Searching crystals of four elements for a chosen mean nearest-neighbour distance

Here the question is which of 11 crystals of four elements reaches a mean nearest-neighbour distance of 2.227 Å, within 0.030 Å. We answer it by calculating one candidate after another with PET-OMAD-S in UPET.

We already know the mean atomic mass of every candidate and list it below.

<table>
<tr><th>candidate</th><th>mean atomic mass (u)</th></tr>
<tr><td>BaAgTeF (P4/nmm)</td><td>97.95</td></tr>
<tr><td>CdCu2GeSe4 (I-4)</td><td>78.50</td></tr>
<tr><td>YAlBN3 (P3m1)</td><td>28.12</td></tr>
<tr><td>Nb6WC2O5 (P3m1)</td><td>60.38</td></tr>
<tr><td>BaSrHf2O6 (Fm-3m)</td><td>67.79</td></tr>
<tr><td>ZnCdHgSe3 (Imm2)</td><td>102.55</td></tr>
<tr><td>Zr2TiMoN4 (I-4m2)</td><td>47.79</td></tr>
<tr><td>AlGa3In2N6 (P3m1)</td><td>45.82</td></tr>
<tr><td>ZrZnCu2Se4 (I-4)</td><td>74.95</td></tr>
<tr><td>Ge3SnSe2S6 (R-3m)</td><td>57.24</td></tr>
<tr><td>Zr3TeSe3S2 (R3)</td><td>78.03</td></tr>
</table>

Earlier results for crystals of four elements show that those with a higher mean atomic mass mostly have a larger mean nearest-neighbour distance, and this guides the choice of the next candidate.

The search starts with CdCu2GeSe4, whose mean nearest-neighbour distance comes out at 2.413 Å. Since the value is too high, the search moves to BaSrHf2O6, whose mean atomic mass is lower at 67.79 u. Its result is 2.233 Å. The result for BaSrHf2O6, 2.233 Å, meets the target, so the search stops after two runs.